Which biaxial strain in its plane brings the film height of HfPtTe2Se2 (single layer) to 3.463 Å, within 0.006 Å, was established by successive LDA calculations with VASP 6.6.1. Only the settings -1.5, -0.75, 0, +0.75 and +1.5 % can be examined, as the runs are restricted to these values.

The value obtained at 0 %, the starting point, is 3.444 Å. Since the value falls short of the target and one run gives no indication of direction, the next calculation is placed at -0.75 %, yielding 3.474 Å. The neighbouring settings -0.75 % and 0 % enclose the target of 3.463 Å, yet both results miss it by more than the tolerance. The best available choice is therefore -0.75 %, which gives 3.474 Å. A straight line between the two results meets the target near -0.47 %.